## Finding the pressure that gives LaAgO3 (cubic perovskite) a target mean nearest-neighbour distance

This search asks at which pressure the mean nearest-neighbour distance of LaAgO3 (cubic perovskite) reaches 2.163 Å, within 0.003 Å. PBE calculations in CP2K answer it. A run is possible at 0, 5, 10 and 15 GPa, and at no setting in between or beyond.

The search begins at 0 GPa, which gives 2.226 Å.

The value so far is too high. Since pressure usually brings the atoms closer together, the search moves to 10 GPa, which gives 2.182 Å.

The last two runs, joined by a straight line, point to about 14.3 GPa. The closest available setting, 15 GPa, gives 2.164 Å.

With this result inside the tolerance, the search is complete.